A formation energy of -0.665 eV/atom, within 0.020 eV/atom, is the target of this search among 11 crystals that contain tungsten. For each candidate, the formation energy is obtained from a separate PBE+D3(BJ) calculation in GPAW.

Known values of the mean atomic mass for the candidates are collected in the table below.

| candidate | mean atomic mass (u) |
|---|---|
| NbW3Se7S (P3m1) | 102.4 |
| NbW3Te4Se4 (Pm) | 122.6 |
| NbWSe4 (C2/m) | 98.8 |
| ReW3S8 (P-6m2) | 82.9 |
| ReW3Se8 (Pmm2) | 114.1 |
| VW3Se6S2 (Pm) | 95.0 |
| HfReWMoSe8 (Pmm2) | 106.4 |
| W3Se2S4 (Cm) | 93.1 |
| HfWS4 (P-3m1) | 81.8 |
| VWTeS3 (P3m1) | 76.4 |
| VW3Te6Se2 (Pm) | 127.2 |

In earlier results for crystals that contain tungsten, the formation energy is mostly higher when the mean atomic mass is higher. The selection of candidates is based on this.

1. The search starts with ReW3S8, which gives -0.818 eV/atom.
2. The last result falls short of the target. A candidate with a higher mean atomic mass is therefore calculated: W3Se2S4 (93.1 u), which yields -0.827 eV/atom.
3. Contrary to expectation, W3Se2S4 gives a value further from the target. This indicates that the mean atomic mass is not all that counts, and further candidates are considered. A higher mean atomic mass is sought in the next candidate because the last result lies below the target. This leads to HfReWMoSe8, with 106.4 u, which gives -0.593 eV/atom.
4. A linear estimate from the last two results places the target near a mean atomic mass of 102.3 u. The closest remaining candidate is NbW3Se7S, at 102.4 u, which yields -0.671 eV/atom.

With this result inside the tolerance, the crystal is identified as the one sought, after four runs.